Calculations with LDA in SIESTA were made, one candidate at a time, to find which of 8 crystals of space group P2 reached a minimum direct gap of 2.7 eV, within 0.1 eV.

The table below gives the mean atomic mass of every candidate, which was known beforehand.

```
candidate,mean atomic mass (u)
AuW2SbO8,67.9
Y2TaNbO8,48.3
InCuW2O8,56.2
SiGeSnO6,35.0
ZrHfTiSiO8,39.5
SiSnPbO6,50.0
HfSiSnO6,46.8
AlCuW2O8,48.9
```

For crystals of space group P2, a higher mean atomic mass had mostly coincided with a smaller minimum direct gap in earlier results, so candidates were selected with this in mind.

Starting with SiGeSnO6, the minimum direct gap was found to be 2.9 eV. The result was too high. A candidate with a higher mean atomic mass was therefore chosen, ZrHfTiSiO8 at 39.5 u, and it gave 2.7 eV. This crystal therefore matched the target of 2.7 eV, and the search was complete after two runs.